**Locating a prescribed Young's modulus within a set of crystals that contain copper**

Among 12 crystals that contain copper, the aim is to find one with a Young's modulus of 93 GPa, within 6 GPa. The Young's modulus is calculated with MACE-MPA-0+D3(BJ) in MACE, one candidate at a time. Earlier calculations give the volume per atom of each candidate. The values are listed below.

| candidate | structure | volume per atom (Å³) |
|---|---|---|
| Ti2AlCuO6 | R3 | 9.9 |
| AlGaCu2Te2Se2 | C2 | 24.2 |
| Cu2HgSiTe4 | I-42m | 27.7 |
| AlInCu2O4 | C2/m | 12.0 |
| AlInCu2O4 | P-3m1 | 11.9 |
| Al2CuAgSe4 | I-4 | 22.8 |
| Y2ScCu2AgO6 | C2 | 15.0 |
| Cu2HgSiSe4 | I-4 | 22.5 |
| LiCu7O4 | P2/m | 12.7 |
| LaAlCu2O4 | C2/m | 13.6 |
| TaCuO3 | R-3c | 11.2 |
| InCuSeS | Cc | 22.7 |

Earlier work on crystals that contain copper links the volume per atom to the Young's modulus inversely. Where the volume per atom is larger, the Young's modulus mostly falls. This guides the selection.

First, Ti2AlCuO6 is examined. Its Young's modulus is 209 GPa.

Since the result is too high, a candidate with a larger volume per atom is chosen. Cu2HgSiSe4 has a volume per atom of 22.5 Å³ and gives 50 GPa.

Since the result is too low, a candidate with a smaller volume per atom is chosen. Y2ScCu2AgO6 has a volume per atom of 15.0 Å³ and gives 91 GPa.

This is the crystal that was looked for. No further candidate needs to be examined.